Among 14 films that contain phosphorus, a crystal with an electron affinity of 4.852 eV within 0.050 eV is sought. The candidates are calculated one after another with LDA in GPAW 26.7.0. The crystal structures had previously been relaxed with PBEsol.

The following table lists the candidates together with their band gap, taken from earlier calculations.

```
candidate          crystal structure                     film  band gap (eV)
GaInSbP(11-20)                   R3m                    4.2 Å          1.329
In2AsP(11-20)                    R3m                    8.5 Å          0.960
B10Sb2P3N5(11-20)                  –   7 Å, Sb at the surface          0.367
Ga4InAs2P3(010)                   Cm                    7.9 Å          1.034
InP(110)                 zinc blende                    4.2 Å          1.716
Al3AsP2(11-20)                  P3m1                    3.9 Å          2.059
GaIn2P3(100)                   I-4m2                    6.1 Å          0.324
CdGeP2(11-20)                    R3m                    4.0 Å          1.202
Ga2InP3(100)                   I-4m2                    3.9 Å          1.505
Be5Sn5As4P6(110)                   –  10 Å, As at the surface          0.202
AlIn4As2P3(010)                   Cm                    6.2 Å          0.518
Ca2ZrGeB2P2(100)                   –   8 Å, Zr at the surface          0.284
KNaZn2P2(11-20)                    –   8 Å, Na at the surface          1.355
Al2InAs2P(100)                 I-4m2                   10.1 Å          0.597
```

Earlier results for films that contain phosphorus show that those with a larger band gap mostly have a smaller electron affinity. This trend was used to guide the choice of candidates.

1. A value of 4.502 eV is found for the first candidate, CdGeP2(11-20).
2. The result lies below the target. Accordingly, In2AsP(11-20), whose band gap of 0.960 eV is smaller, is calculated next and gives 4.286 eV.
3. The value for In2AsP(11-20) does not follow the rule of thumb and lies further from the target. Other factors besides the band gap must therefore play a role, and the search goes on. To raise the result, a crystal with a smaller band gap is selected: GaIn2P3(100) (0.324 eV). Its calculation yields 5.034 eV.
4. Linear estimation based on the previous two results points to a band gap of about 0.479 eV. Accordingly, AlIn4As2P3(010), with 0.518 eV, is calculated next, giving 4.827 eV.

This crystal is therefore the one that was sought, and the search was concluded after four runs.